For Ba3HfTi2O9 (P4mm), we seek the biaxial strain in the (001) plane that yields a mean nearest-neighbour distance of 2.118 Å to within 0.003 Å, by means of PBE calculations in VASP 6.6.1. The search is restricted to the discrete settings -3.6, -2.4, -1.2 and 0 %.

The search begins at 0 %, where the value is 2.165 Å. The result to date is too high. It is established that stretching a crystal usually moves its atoms apart, so the search continues with −1.2 %, for which a value of 2.140 Å is obtained. A linear estimate from the two latest runs gives approximately −2.3 %. Running at the nearest available setting, −2.4 %, yields 2.119 Å. This value meets the target within the tolerance, and no further calculations are required.